# Screening crystals of two elements by transverse speed of sound

Out of 9 crystals of two elements, we look for one with a transverse speed of sound of 3.400 km/s, within 0.080 km/s, and compute the transverse speed of sound one candidate at a time with PW91 in SIESTA. From earlier calculations we already have the mean nearest-neighbour distance of each candidate, and we put them in a table.

```
candidate     structure  mean nearest-neighbour distance (Å)
KF            rock salt                                2.702
CsF           rock salt                                3.028
Ga2Pt      antifluorite                                2.613
RbF           rock salt                                2.857
WN              WC type                                2.208
LaAg          CsCl type                                3.285
Mg3P2             P-3m1                                2.617
HfN           rock salt                                2.274
Cu3Pt        Cu3Au type                                2.635
```

For crystals of two elements, earlier results tell us something useful: when the mean nearest-neighbour distance is larger, the transverse speed of sound is mostly lower. So we let the mean nearest-neighbour distance steer the search.

Our first calculation, for RbF, gives a transverse speed of sound of 2.165 km/s. Since we're below the target, we try HfN, with its smaller mean nearest-neighbour distance of 2.274 Å. It gives 3.408 km/s. This crystal meets 3.400 km/s, and we need to look no further.